Search over biaxial strain in the (001) plane for the phonon-limited electron mobility at 300 K of BN (zinc blende)

At which biaxial strain in the (001) plane does BN (zinc blende) have a phonon-limited electron mobility at 300 K of 1506.8 cm²/(V s), within 30.0 cm²/(V s)? To be answered by PBEsol calculations in Quantum ESPRESSO. The mobility also draws on other calculations: HSE06 bands from VASP, and GGA electron–phonon couplings from Quantum ESPRESSO. Runs are available only at -2, -1, 0, +1 and +2 %.

First run at 0 % gives 1151.2 cm²/(V s). Too low. One run does not show the direction, so a second run at +2 %: 974.1 cm²/(V s).

Wrong direction. Next at -1 %, on the other side: 1324.2 cm²/(V s). From a linear fit to the last two runs, target near -2.6 %. Closest setting -2 % gives 1495.6 cm²/(V s). That meets the tolerance. No further runs needed.